## Screening crystals that contain hafnium by formation energy

Of 12 crystals that contain hafnium, we looked for one with a formation energy of -1.90 eV/atom to within 0.10 eV/atom, calculating the formation energy with PBEsol in VASP for one candidate at a time.

The mean atomic mass was already known for each candidate and is listed below.

| candidate | structure | mean atomic mass (u) |
|---|---|---|
| Hf3Ti3Al2Au | Amm2 | 103 |
| HfCdN2 | P3m1 | 80 |
| Rb4HfSe4 | P-43m | 93 |
| HfCd4SiO8 | P2/m | 56 |
| Sr3HfSn2S9 | Cmmm | 64 |
| HfO2 | Fd-3m | 70 |
| Hf3W2N5 | R-3m | 97 |
| HfTi2TaO8 | Imm2 | 49 |
| ZrHfO4 | P2_12_12 | 56 |
| Hf2Ru3N5 | I4/mmm | 73 |
| HfW4C5 | R-3m | 97 |
| ZrHf3N4 | P-6m2 | 85 |

For crystals that contain hafnium, a higher mean atomic mass had mostly come with a higher formation energy in earlier results, so the search followed that trend. The formation energy of HfTi2TaO8, the first candidate, was -3.17 eV/atom. This was too low, so the next candidate had a higher mean atomic mass: HfO2, at 70 u. It gave -3.30 eV/atom. Against the rule, the result for HfO2 was further from the target. Factors other than the mean atomic mass played a part, and the search went on. To bring the value up, we picked Rb4HfSe4, with a higher mean atomic mass of 93 u, and obtained -1.20 eV/atom. Following a straight line through the last two points to a mean atomic mass of about 85 u, we chose ZrHf3N4 (85 u). The result was -1.94 eV/atom. This was the crystal the search had been looking for, found after four runs.